# Determination of the pressure at which In3Cu5O4 (Cm) attains a specified density

The aim is a density of 6.56 g/cm³ (tolerance 0.02 g/cm³) for In3Cu5O4 (Cm), to be reached by adjusting the pressure. All runs are carried out with MACE at the MACE-MPA-0 level. Runs are limited to the following settings: 0, 1.5, 3, 4.5 and 6 GPa.

The initial run is carried out at 0 GPa and gives 6.13 g/cm³. A value that is too low has been obtained up to this point. Given that pressure raises the density, the next run is made at 1.5 GPa. The result is 6.28 g/cm³. The last two runs, joined by a straight line, put the target at roughly 4.3 GPa. The run is made at 4.5 GPa, the nearest available setting, and gives 6.52 g/cm³. The result moved toward the target without reaching it. Continuing to 6 GPa gives 6.63 g/cm³. Between the neighbouring settings 4.5 GPa and 6 GPa no further setting is available, and the target of 6.56 g/cm³ falls between their results. Neither result is within the tolerance. The best approximation is 6.52 g/cm³, obtained at 4.5 GPa. By interpolation along a straight line, the target would be reached at about 5.0 GPa.